**Candidates among crystals with the spinel structure for a required band gap**

For 14 crystals with the spinel structure, the band gap is computed one by one with HSE06@PBE using GPAW 26.7.0, until a value of 3.541 eV within 0.200 eV is found. All crystal structures had first been relaxed with PBEsol before the values were calculated. The candidates are listed below together with their known mean atomic mass.

| candidate | mean atomic mass (u) |
|---|---|
| MgAl2O4 | 20 |
| Na2WO4 | 42 |
| ZnIn2O4 | 51 |
| Ga2CdO4 | 45 |
| In2CdS4 | 67 |
| Rb2MoO4 | 47 |
| MgIn2O4 | 45 |
| CaY2Se4 | 76 |
| Si2GeN4 | 26 |
| Al2HgS4 | 55 |
| MgRh2O4 | 42 |
| Cd2SiO4 | 45 |
| Al2CdS4 | 42 |
| In2HgS4 | 80 |

Among crystals with the spinel structure, those with a higher mean atomic mass have mostly been found to have a smaller band gap. The choice is guided accordingly.

The first crystal calculated is In2CdS4, with a band gap of 2.216 eV. The value falls short of the target. Next, Al2HgS4 is chosen for its lower mean atomic mass (55 u), and 2.490 eV is obtained. Too low a value calls for a lower mean atomic mass, and MgIn2O4, with 45 u, is calculated next, yielding 3.455 eV. The crystal looked for is thus identified, its result matching the target of 3.541 eV.